The question here is at which strain along [110] under uniaxial stress the isotopically pure lattice thermal conductivity at 300 K of AlAs (zinc blende) reaches 71.33 W/(m K), within 0.20 W/(m K), and calculations with PBEsol in GPAW are used to answer it. Only the settings -3.6, -2.4, -1.2 and 0 % are open to calculation, which means that the value in question has to be located within this fixed set.

The search opens with a run at -3.6 %, which gives 68.64 W/(m K). The search began at an end of the available settings, where the result proved too low. With every remaining option on the opposite side, the natural next step was -2.4 %, and it produced 70.57 W/(m K). Since the last step moved towards the target without reaching it, the setting is carried on to -1.2 %, which yields 71.81 W/(m K). The search ends without a setting that meets the tolerance. The neighbouring settings -2.4 % and -1.2 % give results on either side of 71.33 W/(m K), but neither lies close enough to it. The nearer of the two is -1.2 %, with 71.81 W/(m K), and a straight line between the two results reaches 71.33 W/(m K) at about -1.7 %.